# A search among films with (001) faces for a chosen ionisation energy

Among 11 films with (001) faces, one was sought whose ionisation energy came to 3.831 eV, to within 0.200 eV. The candidates were calculated one by one with LAK, using VASP. Before these calculations, the structures had been relaxed with a different method, PBEsol. Earlier calculations had already given the band gap for every candidate. These values are collected below.

```
candidate      crystal structure                     film  band gap (eV)
HfO2(001)                 P2_1/c                   10.3 Å          4.207
Ti5Se2O8(001)                  –  12 Å, Se at the surface          0.770
Ge2SnO6(001)                C2/c                    5.3 Å          1.780
YInN2(001)              I4_1/amd                    9.3 Å          0.379
SnF2(001)               P4_12_12                   10.2 Å          3.148
Li4NF(001)                I4_1/a                    9.8 Å          0.939
LiI(001)               rock salt                    5.9 Å          5.085
Sc2AlN3(001)                Immm                   18.3 Å          1.122
MgWO4(001)                  P2/c                    4.9 Å          5.011
SrS(001)                       –  15 Å, Sr at the surface          3.061
SrCO3(001)                  Pnma                    4.2 Å          4.383
```

In choosing among the candidates, use was made of earlier results for films with (001) faces: those with a larger band gap had mostly shown a higher ionisation energy.

Starting with SrS(001), the calculation gave 4.873 eV. As the value was above the target, Ge2SnO6(001) was calculated next, having a smaller band gap, 1.780 eV. It gave 7.130 eV. The result for Ge2SnO6(001) moved away from the target, against the rule of thumb, so the band gap was not all that counted. The search went on. As the value was above the target, YInN2(001) was calculated next, having a smaller band gap, 0.379 eV. It gave 3.847 eV. The crystal examined last was accordingly the one being looked for.